### The Debye temperature as a search criterion across crystals of four elements

The goal is a Debye temperature of 402 K, within 7 K. We test 10 crystals of four elements one by one, using MACE-MPA-0+D3(BJ) in MACE 0.3.16. We already know the mean atomic mass of all candidates. The table shows it.

```json
[
  {"candidate": "Sc2GaInO6 (P-6m2)", "mean atomic mass (u)": 37},
  {"candidate": "BaLaGaO4 (I4mm)", "mean atomic mass (u)": 59},
  {"candidate": "GaIn3Cu4O8 (C2/m)", "mean atomic mass (u)": 50},
  {"candidate": "Ba2CuAgO3 (Cm)", "mean atomic mass (u)": 71},
  {"candidate": "Ta3NbN4O4 (Cm)", "mean atomic mass (u)": 63},
  {"candidate": "Sr2InSbO6 (P4/mmm)", "mean atomic mass (u)": 51},
  {"candidate": "MgZn4CdO6 (Cm)", "mean atomic mass (u)": 41},
  {"candidate": "SiGeSn2O8 (I-4)", "mean atomic mass (u)": 39},
  {"candidate": "SrCaSn2O6 (Fm-3m)", "mean atomic mass (u)": 46},
  {"candidate": "Sr2ZrPbO6 (P4/mmm)", "mean atomic mass (u)": 57}
]
```

For crystals of four elements, mean atomic mass and Debye temperature mostly move in opposite directions in earlier results. A higher mean atomic mass therefore suggests a lower Debye temperature.

1. First, SrCaSn2O6: the Debye temperature is 547 K.
2. Too high, so a crystal with a higher mean atomic mass is tried: Ta3NbN4O4, at 63 u, which gives 394 K.
3. A linear estimate from the last two results points to a mean atomic mass near 62 u. The closest remaining candidate is BaLaGaO4 (59 u). Its result is 403 K.

The result is close enough to 402 K, so this is the crystal looked for.